# Finding the biaxial strain in the (0001) plane that sets the mean nearest-neighbour distance of Zn3In2S6 (P3m1)

This search looks for the biaxial strain in the (0001) plane at which the mean nearest-neighbour distance of Zn3In2S6 (P3m1) comes to 2.385 Å, within 0.002 Å. Each run uses PBE+D3 in SIESTA. Only the values 0, +1.2, +2.4 and +3.6 % can be sampled in the calculations.

We start at +3.6 %. The result is 2.410 Å. The value is too high at this point. We moved to +1.2 %, since stretching a crystal usually moves its atoms apart. The new value is 2.391 Å.

From a straight line through the last two points, the target lies at about +0.4 %. The run at 0 % gives 2.382 Å. The search stops here with no result within the tolerance. The neighbouring settings 0 % and +1.2 % bracket the target of 2.385 Å. The closer one is 0 %, at 2.382 Å. A linear estimate between them puts the target at about +0.4 %.

The following table gives all runs above, in the sequence in which they were made.

<table>
<tr><th>strain (%)</th><th>mean nearest-neighbour distance (Å)</th></tr>
<tr><td>3.6</td><td>2.410</td></tr>
<tr><td>1.2</td><td>2.391</td></tr>
<tr><td>0</td><td>2.382</td></tr>
</table>